# Number of layers required for a target electron affinity in WS2 (P6_3/mmc)

For WS2 (P6_3/mmc), the number of layers is varied until the electron affinity is within 0.02 eV of 3.87 eV. The runs use PBE+D3(BJ) in VASP 6.6.1. No runs can be made at settings other than 1, 2, 3 and 5 layers.

Starting at 5 layers, the result is 4.04 eV.

The first run used the setting at one end of the range. Its value was too high. Only settings on one side are left, so 3 layers is next. It gives 3.97 eV.

Moving further in the same direction to 1 layer gives 3.73 eV.

The next run is placed at 2 layers, between 1 layer and 3 layers, whose results enclose the target. It gives 3.88 eV.

The value falls inside the tolerance, which ends the search.